Finding the share of Ge replaced by Zr at which Si3Ge3N8 (Pm) reaches a chosen volume per atom

Our question concerns Si3Ge3N8 (Pm): what share of Ge replaced by Zr brings its volume per atom to 13.03 Å³, give or take 0.10 Å³? To find out, we run MACE-MPA-0 calculations in MACE 0.3.16. The set of possible settings is fixed: runs can be made at 0, 33.3, 66.7 and 100 %, but not at any other value.

Our first run is at 0 %, and it comes out at 11.59 Å³. Run one took an extreme setting and fell short. Settings on one side are all that is left. Trying 33.3 % gives 12.37 Å³.

If we draw a straight line through the two most recent results, it meets the target near 61 %. We therefore run at 66.7 %, the closest setting we can use, and get 13.02 Å³. This lies within the tolerance of the target, so the search ends here.